Finding the biaxial strain in the (0001) plane that gives ZnSiN2 (R3m) a chosen volume per atom

We want the biaxial strain in the (0001) plane that brings the volume per atom of ZnSiN2 (R3m) to 10.22 Å³. A deviation of up to 0.03 Å³ is accepted. The runs use PBEsol, in Quantum ESPRESSO 7.5. The available settings are -4.5, -3, -1.5 and 0 %. No others can be run.

Run one, at -3 %, returns 9.97 Å³.

So far the value is too low. Since stretching a crystal usually gives it more volume, the search moves to -1.5 %. The result is 10.20 Å³.

That lies within the tolerance. The search is complete after two runs.